A hunt through films with (100) faces that contain antimony for a target surface energy

Out of 13 films with (100) faces that contain antimony, which one comes to a surface energy of 0.268 J/m², within 0.020 J/m²? We check the candidates one after another with PBE in VASP 6.6.1. We can start from earlier results, which give the following values of mean nearest-neighbour distance for the candidates.

| candidate | crystal structure | film | mean nearest-neighbour distance (Å) |
|---|---|---|---|
| Al2Ga3Sb5(100) | I-4m2 | 8.8 Å | 2.68 |
| BaCdSbF(100) | P4/nmm | 9.3 Å | 2.72 |
| LaCuSb2(100) | P4/nmm | 4.4 Å | 2.79 |
| Ga5SbP4(100) | Imm2 | 6.0 Å | 2.40 |
| In3SbAsP(100) | Imm2 | 8.9 Å | 2.65 |
| In3Sb2As(100) | Imm2 | 6.9 Å | 2.74 |
| AlSb(100) | I-4m2 | 10.9 Å | 2.89 |
| In5Sb4As(100) | I-4m2 | 9.3 Å | 2.80 |
| In5SbAs2P2(100) | Imm2 | 8.7 Å | 2.62 |
| CoSbS(100) | Pmn2_1 | 9.1 Å | 2.26 |
| CdSb2(100) | Pna2_1 | 11.3 Å | 2.83 |
| PrSbTe(100) | P4/nmm | 4.4 Å | 3.03 |
| SnSb(100) | I-4m2 | 15.1 Å | 3.08 |

The choice is guided by a pattern seen earlier in films with (100) faces that contain antimony. Those whose mean nearest-neighbour distance is larger mostly have a lower surface energy.

1. First up is BaCdSbF(100), and its surface energy is 0.455 J/m².
2. The result is above the target, so we turn to a crystal with a larger mean nearest-neighbour distance, namely AlSb(100) (2.89 Å), which gives 0.367 J/m².
3. The last two results, joined by a straight line, reach the target at a mean nearest-neighbour distance of about 3.08 Å. Among the remaining crystals, SnSb(100) is nearest with 3.08 Å, giving 0.282 J/m².

This is the crystal we were looking for.